This entry finds the share of S replaced by Te at which the volume per atom of Pb4SeS3 (Pmmm) reaches 32.106 Å³, within 0.300 Å³. Calculations with SevenNet-0 in SevenNet 0.13.0 supply each value. Only the settings 0, 33.3, 66.7 and 100 % are available for this search.

The first run, at 100 %, gives 34.113 Å³. The first result, from a setting at the end of the range, lies above the target. The remaining settings all lie on one side, and the search picks 33.3 % from them. This run returns 29.961 Å³. The last two runs, joined by a straight line, point to about 68 %. The search takes 66.7 %, the nearest available, and obtains 32.196 Å³. This meets the target of 32.106 Å³ within the tolerance, so no further run follows.